### Dependence of the mean nearest-neighbour distance of Ge2SeS (single layer) on biaxial strain in its plane

For Ge2SeS (single layer), the biaxial strain in its plane is varied until the mean nearest-neighbour distance is within 0.001 Å of 2.448 Å. All runs use WC in GPAW. Calculations are available only at -2, -1, 0, +1 and +2 %.

At 0 %, the first calculation yields 2.445 Å. Below target, direction unknown. Next run at +2 %: 2.439 Å. The last two runs, joined by a straight line, give an estimate of -1.0 %. At -1 %, the nearest setting available, the result is 2.448 Å. This value meets the target within the tolerance, and the search is finished after three runs.